The task is to find, among 15 crystals of four elements, the one with an effective hole mass of 0.55 mₑ within 0.04 mₑ. Calculations with r2SCAN+rVV10 in VASP 6.6.1 treat the candidates one by one. For each candidate, the band gap is already known from earlier calculations:

\begin{tabular}{lrr}
\hline
candidate & structure & band gap (eV) \\
\hline
YGa2BN4 & P3m1 & 1.611 \\
In8TeSe6S & P3m1 & 0.678 \\
CdPbSeS & R3m & 0.980 \\
Li2MnSnS4 & Pc & 1.796 \\
GeBiSb3Te7 & P3m1 & 0.435 \\
WMo3Te6Se2 & P3m1 & 0.376 \\
ScGeBi3Te7 & P3m1 & 0.980 \\
GeSnTeS & R3m & 0.458 \\
W4TeSe4S3 & Pm & 1.034 \\
Sc4Te2Se3S & Cm & 0.503 \\
GeSnSeS & P2\_1/m & 1.008 \\
LiYRhSb & F-43m & 0.895 \\
PtSn3SeS7 & P3m1 & 0.919 \\
WMoTeSe3 & Cm & 0.934 \\
YScAlN3 & P3m1 & 0.695 \\
\hline
\end{tabular}

For crystals of four elements, earlier results link a larger band gap to a larger effective hole mass in most cases. The choice of the next candidate follows this trend.

The search starts with GeSnTeS, whose effective hole mass comes out at 0.13 mₑ.

Too low. A candidate with a larger band gap follows, namely LiYRhSb at 0.895 eV, and yields 0.27 mₑ.

A straight line through the last two results puts the target at a band gap of about 1.769 eV. Among the remaining candidates, Li2MnSnS4 comes nearest (1.796 eV) and gives 0.90 mₑ.

Too high. A candidate with a smaller band gap follows, namely YGa2BN4 at 1.611 eV, and yields 1.53 mₑ.

Against the rule of thumb, YGa2BN4 lands further from the target. The band gap is not all that counts. Since the value lies above the target, the search picks PtSn3SeS7, whose band gap of 0.919 eV is smaller. It gives 0.59 mₑ.

With this match, the search concludes after five runs.